**Finding the biaxial strain in the (0001) plane at which Ta2C (CdI2 type) reaches a target density**

To find the biaxial strain in the (0001) plane that brings the density of Ta2C (CdI2 type) to 15.412 g/cm³ (tolerance 0.020 g/cm³), we ran a series of PBEsol calculations in VASP. Within this study, runs can be made at -1.5, -1, -0.5 and 0 % and at no other setting.

Starting from 0 %, we obtain 15.182 g/cm³.

At this stage the result was too low. It is known that stretching a crystal usually lowers its density, so -1 % was chosen next, giving 15.398 g/cm³. No further settings were tried, as this value falls within the tolerance. The search thus required two runs.